We want a crystal with a density of 6.2 g/cm³, give or take 0.5 g/cm³, from a set of 11 crystals of two elements. Each candidate gets its own PBEsol calculation in VASP 6.6.1. Already known for all candidates is the mean atomic mass, listed below.

\begin{tabular}{lr}
\hline
candidate & mean atomic mass (u) \\
\hline
Ni3Sb (Pmmn) & 74 \\
PdPt3 (Pmmm) & 173 \\
BaCd (CsCl type) & 125 \\
GaP (wurtzite) & 50 \\
RuO2 (rutile) & 44 \\
Ga2O3 (Cmc2\_1) & 37 \\
AgW2 (Fmmm) & 159 \\
MnMo (R-3m) & 75 \\
Cr3Pt (P6\_3/mmc) & 88 \\
AgSn (P4mm) & 113 \\
TiGe (CsCl type) & 60 \\
\hline
\end{tabular}

For crystals of two elements, the mean atomic mass and the density have mostly risen together in earlier results. So we pick candidates with that in mind. For Ni3Sb, the first candidate, the calculation gives 10.0 g/cm³. That is too high, so next is a crystal with a lower mean atomic mass. This is Ga2O3, at 37 u, and it gives 4.3 g/cm³. By a linear estimate, the target needs a mean atomic mass of about 49 u. Among the remaining crystals, GaP is closest at 50 u. Its result is 4.2 g/cm³. The rule of thumb fails for GaP, whose result moved away from the target. The mean atomic mass is clearly not the whole story. Since the result is too low, we turn to TiGe, which has a higher mean atomic mass (60 u). It gives 6.4 g/cm³. This crystal meets the target, and we stop.